# Finding the right strain along [11-20] under uniaxial stress for a chosen minimum direct gap in Bi2Te3 (R-3m)

At which strain along [11-20] under uniaxial stress does the minimum direct gap of Bi2Te3 (R-3m) reach 0.388 eV, within 0.001 eV? Calculations with LDA in FLEUR can answer this. The structures themselves were not relaxed here. That was done before, with r2SCAN+D3(BJ). Runs were possible at a fixed set of settings only. These were -3, -1.5, 0, +1.5 and +3 %.

The first run is at +1.5 %. It gives 0.291 eV.
The result is below the target. We need a second point to learn the direction. At -1.5 %, we get 0.386 eV.
We keep going the same way, to -3 %. That gives 0.391 eV.
No setting hits the target. -3 % and -1.5 % sit next to each other, and their results bracket 0.388 eV. Both miss by more than the tolerance allows. -1.5 % comes closest, at 0.386 eV. Drawing a straight line between them puts the target near -2.1 %.